Using rSCAN in VASP 6.6.1, runs on YHg (CsCl type) are made at several values of biaxial strain in the (001) plane until the in-plane stress comes to 0.818 GPa, within 0.200 GPa. The accessible settings are limited to -2, -1, +1 and +2 %, and the answer is therefore confined to these values.

The series began at -2 %, with a result of -1.557 GPa.
Given that more stretching needs more tensile stress, a value that is too low indicates on which side the next setting should lie. Accordingly, -1 % was chosen and gave -0.847 GPa.
According to a linear estimate based on the last two runs, the target lies at about +1.3 %. The nearest possible setting is +1 %, and it gave 0.894 GPa.
The result agrees with the target of 0.818 GPa within the tolerance, so no further runs are needed. The search took three runs.

All runs mentioned so far are summarised below, in the order they were made.

```
strain (%),in-plane stress (GPa)
-2,-1.557
-1,-0.847
1,0.894
```